We seek, among 14 crystals of space group Cccm, a crystal whose maximum atomic spin moment is 2.6 μB to within 0.2 μB. Each candidate is calculated in turn using PBE+U in VASP.

Values of volume per atom for the candidates, known from earlier calculations, are given in the table.

```
candidate    volume per atom (Å³)
NaMnAgO2                     15.3
BaFeBO4                      17.1
RbNaMnO2                     17.2
KNaNiO2                      15.3
KNiAgO2                      16.0
RbLiNiO2                     14.2
RbK3Ni2O4                    18.3
BaEu2Zr2Te7                  36.7
KFeAgO2                      17.1
EuAl2Se4                     27.3
EuGa2Se4                     27.6
RbCoAgO2                     16.8
LiNi2SnF9                    11.7
CsNaCoO2                     17.2
```

The choice is guided by a trend seen in earlier results for crystals of space group Cccm: a larger volume per atom mostly comes with a larger maximum atomic spin moment. The first run concerns KNiAgO2 and gives 1.8 μB. This is too low, so a crystal with a larger volume per atom is tried next: RbNaMnO2, whose volume per atom is 17.2 Å³. It gives 4.5 μB. The value exceeds the target, so the choice moves to a smaller volume per atom. RbCoAgO2 (16.8 Å³) gives 2.6 μB. This crystal is the one sought, and the search ends.